The task here is to find the biaxial strain in the (0001) plane that brings the mean nearest-neighbour distance of LiNiO2 (R-3m) to 2.006 Å, with a tolerance of 0.001 Å. The answer comes from calculations with PBE using Quantum ESPRESSO. Calculations are available only at the following settings: -1.5, -0.75, 0, +0.75 and +1.5 %.

We start at 0 % and obtain 2.012 Å.

The value so far is too high. Since stretching a crystal usually moves its atoms apart, the next setting should lie on the side this indicates, so we try -0.75 %. It gives 2.006 Å. This lies close enough to the target, and we stop here.